We seek the biaxial strain in its plane at which SnO (single layer) has an electron affinity of 2.916 eV, within 0.020 eV. The answer comes from LDA calculations in GPAW 26.7.0. Before these calculations, the structures were relaxed with a different method, PBEsol. We can compute results at 0, +1, +2 and +4 %, and at no other setting.

At +1 %, the first run yields 2.805 eV. The result falls short of the target. We need a second point to find the direction. At +4 % we get 3.110 eV.

The last two runs define a straight line. It meets the target near +2.1 %. The nearest setting we can use is +2 %, which gives 2.919 eV. The result lies within the tolerance. No further runs are needed.

Each run is listed in the table below, in sequence.

```
strain (%)  electron affinity (eV)
1                            2.805
4                            3.110
2                            2.919
```